### Searching crystals of space group I4_1/amd for a wanted volume per atom

Goal: a volume per atom of 16.36 Å³, within 0.50 Å³, among 11 crystals of space group I4_1/amd. Method: LDA in VASP, applied to one candidate after another.

The candidates and their known mean atomic mass:

| candidate | mean atomic mass (u) |
|---|---|
| Sn | 118.71 |
| Pt | 195.08 |
| YVO4 | 33.97 |
| Pd | 106.42 |
| Ge | 72.63 |
| As2Te | 92.48 |
| Ti | 47.87 |
| Ir | 192.22 |
| Si | 28.09 |
| Sr | 87.62 |
| TiO2 | 26.62 |

Earlier results on crystals of space group I4_1/amd help here. Where the mean atomic mass is higher, the volume per atom is mostly larger. The next candidate is chosen on this basis.

1. Starting with Pd, we obtain 15.55 Å³.
2. Too low. The next choice is Ir, whose mean atomic mass is higher, at 192.22 u. Its result is 15.52 Å³.
3. The rule of thumb does not hold for Ir. Its result moved away from the target. Clearly, the mean atomic mass is not the only factor. We are below the target. We pick a crystal with a higher mean atomic mass. That is Pt, with 195.08 u, and it gives 16.19 Å³.

This is the crystal we were looking for. Its result matches the target, 16.36 Å³.